Setting the lattice parameter c of ZrTi2NbSi4 (Pmm2) by variation of pressure

The aim was to find the pressure at which the lattice parameter c of ZrTi2NbSi4 (Pmm2) reached 4.35 Å, within 0.01 Å. This was determined by calculations with PBEsol in VASP 6.6.1. No settings other than 0, 2.5, 5 and 10 GPa could be used for the runs.

At 0 GPa, the initial calculation yielded 4.45 Å. The current value was too high, and because pressure usually shortens the lattice parameters, the search turned to the side this implied. At 5 GPa the result was 4.35 Å. This value satisfied the tolerance set for the target, and the search finished after two runs in total.